The aim is to find the share of La replaced by Y at which La3AlO6 (Cmc2_1) reaches a lattice parameter c of 5.41 Å, to within 0.01 Å. We use r2SCAN calculations, run in VASP. The settings we can compute are limited to 0, 33.3, 66.7, 83.3 and 100 %.

To begin with, we calculate at 100 % and get 5.36 Å.

A first run at the outermost setting gave a value that was too low. The only way to go from there is toward the other end, so we tried 83.3 % next and got 5.41 Å. This meets the target of 5.41 Å within the tolerance, so no further runs are needed.